# Which pressure brings TaVS5 (P2/m) to the wanted lattice parameter a

To find the pressure at which the lattice parameter a of TaVS5 (P2/m) comes to 4.506 Å (within 0.004 Å), I did a series of PET-OMAD-S calculations with UPET. Runs are possible at 0, 2, 4 and 6 GPa and at no setting in between.

I started at 0 GPa, which gave 4.565 Å. With the current value too high, and given that pressure usually shortens the lattice parameters, the sensible next step was 2 GPa. It produced 4.531 Å. Going by a straight line through the last two points, about 3.5 GPa should hit the target. The nearest setting, 4 GPa, gave 4.505 Å. This lands close enough to the target of 4.506 Å, and the search ended after three runs.